**Selecting among crystals of space group Pmm2 that contain boron by formation energy**

We search 10 crystals of space group Pmm2 that contain boron for a formation energy of -0.14 eV/atom, allowing 0.01 eV/atom. One candidate at a time is calculated with PBE in VASP. The volume per atom of every candidate is already known from earlier calculations. The table lists these values.

```
candidate    volume per atom (Å³)
Ga2B2AsN3                    12.5
ZnRuB4                        9.2
InBSbP                       22.0
InBAsP                       19.4
AlBSbN                       14.9
VWB2                         10.8
GaBSbAs                      21.1
AlBSbP                       19.3
InBBiP                       23.4
In2B2SbAs2P                  21.5
```

Earlier results for crystals of space group Pmm2 that contain boron show that those with a larger volume per atom mostly have a higher formation energy. This guides the choice of the next candidate.

For the first candidate, GaBSbAs, the result is 0.18 eV/atom. This is too high, so the next candidate has a smaller volume per atom: VWB2, at 10.8 Å³. It gives -0.14 eV/atom. This crystal is the one sought, and the search ends.